For NaInO (P4/mmm), which biaxial strain in the (001) plane gives a volume per atom of 16.9 Å³, within 0.1 Å³? I find out by running PBEsol calculations in VASP. You can choose among -1, 0, +1 and +2 %, since these are the settings at which runs can be done.

My first run, at -1 %, gives 16.3 Å³.
The value so far is too low. Since stretching a crystal usually gives it more volume, I know which side to search on, and I try +1 % next. It gives 16.9 Å³.
Close enough: the search finishes here, after two runs in total.